Among 12 crystals that contain chlorine, which one reaches a Debye temperature of 121.03 K, within 8.00 K? We calculate the Debye temperature with PBE in CP2K 2026.2, candidate by candidate.

Earlier calculations give the mean nearest-neighbour distance of each candidate. The table lists these values.

```
candidate,structure,mean nearest-neighbour distance (Å)
CsPbI2Cl,Pmmm,3.288
CsGeI2Cl,Pmmm,3.097
NaCl,rock salt,2.863
Li5BrCl4,R-3m,2.611
Cs2AgAsCl6,Fm-3m,2.804
GaAuAsCl,I2_12_12_1,2.435
Co2NCl,P-4m2,1.951
CsCuCl3,cubic perovskite,2.713
LaSc2S4Cl,P4/mmm,2.558
K2ReCl6,Fm-3m,2.637
Na4BrCl3,Pm-3m,2.911
CuCl,zinc blende,2.365
```

Earlier results on crystals that contain chlorine help here. Where the mean nearest-neighbour distance is larger, the Debye temperature is mostly lower. The next candidate is chosen on this basis. We start with Cs2AgAsCl6. The result is 176.11 K. Above the target, so we move to a larger mean nearest-neighbour distance. CsGeI2Cl (3.097 Å) yields 144.66 K. Drawing a straight line through the last two results gives about 3.317 Å for the mean nearest-neighbour distance. Of those left, CsPbI2Cl (Pmmm) (3.288 Å) is nearest: 87.27 K. The search ends here without a match. From the results so far and the rule that guided the search, the wanted crystal should have a mean nearest-neighbour distance between 3.097 Å and 3.288 Å. None of the untried candidates has a mean nearest-neighbour distance in that range. The closest result was that of CsGeI2Cl, at 144.66 K.